# Share of Ta replaced by Nb as a control on the density of Ta2O5 (Pbam)

Using r2SCAN in VASP, the share of Ta replaced by Nb is varied until the density of Ta2O5 (Pbam) lies within 0.100 g/cm³ of 6.059 g/cm³. The available settings were limited to 0, 25, 50, 75 and 100 %.

Starting at 25 %, the calculation gives 5.464 g/cm³. This is too low, and one run does not show which way to go, so a second run is made at 75 %. It gives 4.274 g/cm³. According to a straight line through the two latest runs, the target should be met near 0 %. The nearest setting, 0 %, gives 6.063 g/cm³. With this value inside the tolerance, the search stops after three runs.